On the biaxial strain in the (001) plane needed for a given volume per atom in Cr3Si (Pm-3n)

The question here is the biaxial strain in the (001) plane at which Cr3Si (Pm-3n) attains a volume per atom of 11.57 Å³, within 0.03 Å³, and it is answered by calculations with MACE-MPA-0 in MACE. Runs could be performed at 0, +1, +2 and +3 % and at no other settings.

The first run, at 0 %, gives 11.39 Å³. Here the value was too low, and stretching a crystal usually gives it more volume. The next setting chosen on that basis was +2 %, giving 11.72 Å³. A straight line through the last two runs reaches the target at about +1.1 %. The nearest available setting is +1 %, which gives 11.55 Å³. That result is within the tolerance, and no further runs were needed.